### Band gap of LaNbPb2O6 (C2/m) as a function of biaxial strain in the (010) plane

The search determines the biaxial strain in the (010) plane at which the band gap of LaNbPb2O6 (C2/m) reaches 1.89 eV to within 0.01 eV, using PBE calculations in CP2K. The computed data cover only the settings -0.5, 0, +0.5 and +1 %.

The first run, at 0 %, gives 1.92 eV. This is too high, and the direction is not yet known, so a second run is made at -0.5 %, giving 1.89 eV. The target is reached at -0.5 %, with 1.89 eV, after two runs.